Which of these 15 crystals of three elements reaches a shortest interatomic distance of 2.449 Å (within 0.050 Å)? We check one candidate after another with r2SCAN calculations in the unnamed code. Here are the candidates with their known mean atomic mass:

\begin{tabular}{lrr}
\hline
candidate & structure & mean atomic mass (u) \\
\hline
CaTiO3 & cubic perovskite & 27.2 \\
Cs2PtH6 & Fm-3m & 51.9 \\
La3PbC & Pm-3m & 127.2 \\
NaMgF3 & cubic perovskite & 20.9 \\
CdGeAs2 & chalcopyrite & 83.7 \\
BaTiO3 & P4mm & 46.6 \\
Ge2Sb2Te5 & P-3m1 & 114.1 \\
MnTlBr3 & cubic perovskite & 99.8 \\
CsSnI3 & cubic perovskite & 126.5 \\
CsSrF3 & cubic perovskite & 55.5 \\
MgAl2C2 & P-3m1 & 20.5 \\
KNbO3 & P4mm & 36.0 \\
RbBiF6 & R-3 & 51.1 \\
CsPbCl3 & cubic perovskite & 89.3 \\
CsHS & I4/m & 55.3 \\
\hline
\end{tabular}

In earlier results for crystals of three elements, the crystals with a larger shortest interatomic distance were mostly the ones with a higher mean atomic mass, so we use the mean atomic mass to guide the search.

We start with La3PbC, which gives 2.620 Å. That is too high, so we pick a crystal with a lower mean atomic mass next: Ge2Sb2Te5, whose mean atomic mass is 114.1 u. It gives 2.981 Å. The result for Ge2Sb2Te5 went the wrong way, so the mean atomic mass alone does not decide it. We continue with the search. To bring the value down, we choose a crystal with a lower mean atomic mass, namely CdGeAs2 (83.7 u). The result is 2.446 Å. So this crystal matches within the tolerance, and the search stops here.